**Search among silver-doped crystals for a target change in volume per atom**

The aim is to find, among 11 silver-doped crystals, one with a change in volume per atom of 1.2 %, within 0.1 %. Candidates are calculated one after the other with PET-OMAD-S in UPET. Earlier calculations give the distance to the site's neighbours of each candidate:

| candidate | crystal structure | defect | mean distance to neighbours (Å) |
|---|---|---|---|
| Cd2SnSeS2 | I4mm | Ag-doped, cell of 30 atoms | 2.75 |
| Cu3AsSe4 | I-42m | Ag-doped, cell of 32 atoms | 2.54 |
| PdPtSi | half-Heusler | Ag-doped, cell of 24 atoms | 2.51 |
| Cd8Au5 | I-43m | Ag-doped, cell of 26 atoms | 3.02 |
| LiBr | wurtzite | Ag-doped, cell of 36 atoms | 2.66 |
| CuOsO3 | R-3c | Ag-doped, cell of 40 atoms | 2.15 |
| Zn2TeSe | P3m1 | Ag-doped, cell of 36 atoms | 2.64 |
| Hf2PtIrSi2 | Pmc2_1 | Ag-doped, cell of 24 atoms | 2.53 |
| PtS | P4_2/m | Ag-doped, cell of 32 atoms | 2.46 |
| La4Pb3 | I-43d | Ag-doped, cell of 28 atoms | 3.31 |
| NaLiPt4 | F-43m | Ag-doped, cell of 24 atoms | 3.07 |

The choice of the next candidate follows a trend from earlier results for silver-doped crystals: where the distance to the site's neighbours is larger, the change in volume per atom is mostly smaller.

The search starts with Ag-doped Hf2PtIrSi2, which gives 0.5 %.

This is too low, so the next candidate has a smaller distance to the site's neighbours: Ag-doped PtS, with 2.46 Å. It gives 1.2 %.

The search ends with this crystal.